The task is to find which of 12 crystals that contain zinc has a minimum direct gap of 0.48 eV, within 0.06 eV. The minimum direct gap is calculated one candidate at a time with PBE in CP2K.

For each candidate, the mean atomic mass is already known, as listed below.

| candidate | structure | mean atomic mass (u) |
|---|---|---|
| Zn3SO2 | Cmc2_1 | 43.4 |
| MgZnSeS | P3m1 | 50.2 |
| Zn3Cd2S5 | R3m | 58.1 |
| Zn2Al3GaO8 | Cm | 29.2 |
| TiZnTl2S4 | C2/m | 81.3 |
| ZnHgF4 | I4_1/amd | 57.0 |
| CaTi2ZnO6 | P4/mmm | 29.7 |
| ZnCd3S4 | P-43m | 66.4 |
| Zn5HgSe3S3 | P3m1 | 71.7 |
| Zn3GaInO6 | R3m | 43.3 |
| Mg5ZnO6 | Cmmm | 23.6 |
| ZnIn2Se4 | I-4 | 87.3 |

Earlier results for crystals that contain zinc show that those with a higher mean atomic mass mostly have a smaller minimum direct gap. That gives a sensible way to choose which candidate to try.

The first candidate is Zn5HgSe3S3, and its minimum direct gap comes out at 0.71 eV. The value is too high. Going to a higher mean atomic mass leads to TiZnTl2S4 at 81.3 u, which gives 0.48 eV. This is close enough to the target of 0.48 eV, so the search ends here, after two runs.